At what biaxial strain in the (0001) plane does the volume per atom of HfNb2VC4 (R3m) come to 11.14 Å³, within 0.01 Å³? Calculations with MACE-MPA-0 in MACE answer this. The available settings are limited to -1, -0.5, 0, +0.5 and +1 %.

Starting at 0 %, the result is 11.08 Å³. Our current value is too low, and stretching a crystal usually gives it more volume. The search therefore moves to +0.5 %, which gives 11.15 Å³.

The search is complete after two runs. The setting +0.5 % gives 11.15 Å³, which meets the target of 11.14 Å³. Between the runs, the value would pass exactly 11.14 Å³ at about +0.429 %, judging by interpolation.